## Screening crystals that contain lead for a chosen bulk modulus

Let's find a crystal among 10 crystals that contain lead whose bulk modulus is 135 GPa, within 5 GPa. We run MACE 0.3.16 with MACE-MPA-0 on one candidate at a time.

From earlier calculations, we already know the formation energy of each candidate:

\begin{tabular}{lr}
\hline
candidate & formation energy (eV/atom) \\
\hline
Sr2TiPbO6 (Fm-3m) & -2.5198 \\
Ti2SnPbO6 (Fm-3m) & -2.3873 \\
SrNb2PbO6 (Fm-3m) & -2.4937 \\
AlPb2SbO6 (P4/mmm) & -1.7726 \\
KPbBr3 (cubic perovskite) & -1.3497 \\
InPbS2 (P4/mmm) & -0.4387 \\
V4Ni4Si3Pb (P-43m) & -0.1325 \\
TaAlPb2O6 (P4/mmm) & -2.3482 \\
Si2GeSnPbC3 (Pm) & 0.5429 \\
GePb3C2 (Imm2) & 1.0820 \\
\hline
\end{tabular}

Earlier results for crystals that contain lead show that those with a higher formation energy mostly have a lower bulk modulus, and we use this to guide the choice.

We begin with KPbBr3. The calculation gives 20 GPa.

As the result falls short of the target, Sr2TiPbO6, with a lower formation energy of -2.5198 eV/atom, is calculated next and gives 139 GPa.

This is the crystal we were looking for, so the search ends here.